At which biaxial strain in the (111) plane does the in-plane stress of Rb2AgSbCl6 (Fm-3m) reach −0.4 GPa, within 0.1 GPa? Runs with r2SCAN in VASP answer this. The available settings are -2.4, -1.2, +1.2 and +2.4 %. No other setting can be run.

At +2.4 %, the first calculation gives 0.8 GPa. It is known that more stretching needs more tensile stress. Because the current value is too high, the next run used −1.2 % and obtained −0.4 GPa. That result is within the tolerance, and the search stops after two runs.